Goal: find the biaxial strain in the (001) plane at which the density of SiGe3O8 (C2) reaches 3.56 g/cm³, within 0.01 g/cm³. Calculations with r2SCAN in VASP answer this. Calculations are available at -1, 0, +1 and +2 % and at no other settings.

Starting at -1 %: 3.62 g/cm³.
Stretching a crystal usually lowers its density. With the current value too high, that points to 0 %, which gives 3.56 g/cm³.
Done. At 0 % the result is 3.56 g/cm³, within range of 3.56 g/cm³, after two runs.